### Finding the strain along [111] under uniaxial stress that gives CdS (zinc blende) the desired volume per atom

The aim here is to find the strain along [111] under uniaxial stress at which the volume per atom of CdS (zinc blende) reaches 24.94 Å³ within 0.02 Å³, using Stillinger-Weber calculations in LAMMPS 22 Jul 2025. Runs are available at -1.5, -0.75, 0, +0.75 and +1.5 % and at no other settings, which means the setting in question can only be one of these.

The initial run is made at -0.75 % and gives 24.72 Å³.

It is known that stretching a crystal usually gives it more volume. With the current value too low, this pointed the search toward 0 %, and the run there gave 24.83 Å³.

Drawing a straight line through the two most recent points puts the target at roughly +0.75 %, and the run at +0.75 %, the nearest available setting, yields 24.95 Å³.

Since the value is within the tolerance, the search ends at this run, having used three runs in total.